The target is a minimum direct gap of 1.4 eV for AlGa4InP6 (R3), with an accepted deviation of 0.1 eV. The required biaxial strain in the (0001) plane is found from a series of r2SCAN+D3(BJ) calculations in the unnamed code. The available settings are limited to -2, -1, 0, +1 and +2 %, and no runs are possible at other values.

Starting at 0 %, the first result is 1.7 eV.

This value is above the target. Since the direction of the required change cannot be inferred from a single run, a second run is made at +2 %, which gives 1.4 eV.

With this result inside the tolerance, the search is complete after two runs.